The question addressed is which of 15 crystals of three elements has a mean nearest-neighbour distance of 1.972 Å, within 0.030 Å. The mean nearest-neighbour distance is calculated one candidate at a time with optB86b-vdW in VASP. Each candidate is listed below with its mean atomic mass, which was known beforehand.

```
candidate  structure  mean atomic mass (u)
InAgO2          R-3m                 63.67
Hf3SnO8        I-42m                 65.18
WMo2C3           R32                 68.63
NbVC            P3m1                 51.95
CaPt6B2       P6/mmm                136.91
BaMg2O3         Immm                 38.99
ZrNbN2        P4/mmm                 53.04
NbWS4          P-6m2                 67.50
SrCu2O2     I4_1/amd                 49.34
TaNb3N4        P-6m2                 64.46
BSbN2          P-6m2                 40.15
WMoSi4        P4/mmm                 65.36
GaInSb2          R3m                107.02
Sn2Se3S         P3m1                 84.40
Ca2ZnO3        P-6m2                 32.26
```

In choosing candidates, use is made of earlier results for crystals of three elements, in which a larger mean nearest-neighbour distance was mostly found where the mean atomic mass was higher. A first calculation was made for InAgO2, giving 2.109 Å. That is too high, so the next candidate should have a lower mean atomic mass: SrCu2O2, with a mean atomic mass of 49.34 u. It gives 1.970 Å. Since this crystal meets the target, it is taken as the result of the search, which required two runs.